Calculations with PBEsol in Quantum ESPRESSO are used to locate the share of N replaced by C at which the lattice parameter a of CdGeN2 (P3m1) equals 3.272 Å to within 0.001 Å. Runs are available only at 0, 5.56, 12.5 and 25 %.

We begin at 25 % and obtain 3.250 Å.

The first result, obtained at the outermost setting, is under the target. All remaining settings therefore lie in one direction, and the next run, with 5.56 %, gives 3.272 Å. The result matches the target of 3.272 Å within the tolerance, so the search stops after two runs.